The question considered here is which strain along a shortest lattice vector under uniaxial stress gives TiBr2 (single layer) a band gap of 0.220 eV, to within 0.010 eV. It is answered with r2SCAN calculations carried out in GPAW. The set of settings at which calculations were possible is limited to -1.2, 0, +1.2 and +2.4 %.

The starting point is 0 %, for which the calculation returns 0.354 eV.

The result exceeds the target, but one run alone does not show which way to move. A second run at -1.2 % gives 0.419 eV.

A straight line through the preceding two runs meets the target at approximately +2.5 %. Since +2.4 % is the nearest setting available, the calculation is made there, giving 0.220 eV.

The target is thus reached within the tolerance, and the search ends here.